We have 9 crystals of space group P-6m2. We look for one with a mean nearest-neighbour distance of 2.490 Å, within 0.030 Å. Each candidate is calculated separately with PBE+D3, using CP2K 2026.2. Each candidate comes with a known mean atomic mass, shown in the table.

| candidate | mean atomic mass (u) |
|---|---|
| Zn3AsP | 60 |
| SrCaO2 | 40 |
| Al2SeS | 41 |
| GaInTe2 | 110 |
| AlBPN | 21 |
| CdHgSbF | 113 |
| CdHgPF | 91 |
| Cu3SbP | 69 |
| ZnGeN2 | 42 |

What do earlier results tell us? For crystals of space group P-6m2, the mean nearest-neighbour distance is mostly larger when the mean atomic mass is higher. We pick candidates with this in mind.

First we calculate Zn3AsP. This gives 2.395 Å. This is too low. So we pick a crystal with a higher mean atomic mass: CdHgPF, with 91 u. It gives 2.493 Å. This matches the target of 2.490 Å, so this crystal is the answer.